We determine the biaxial strain in the (001) plane for which the Fermi velocity of ZrN (rock salt) equals 9.864 ×10⁵ m/s within 0.030 ×10⁵ m/s, and we do so by running PBEsol calculations in Quantum ESPRESSO. For this question, the available settings are 0, +1.2, +2.4 and +3.6 %, and we cannot compute any values in between.

At +1.2 %, our first run yields 10.207 ×10⁵ m/s. The value lies above the target. Since a single run does not tell us the direction, we try +2.4 % next and obtain 10.001 ×10⁵ m/s. The last two runs suggest, by a straight line, that the target lies at about +3.2 %. We therefore run at +3.6 %, the closest available choice, and get 9.844 ×10⁵ m/s. This lies within the tolerance of the target, so the search ends after three runs.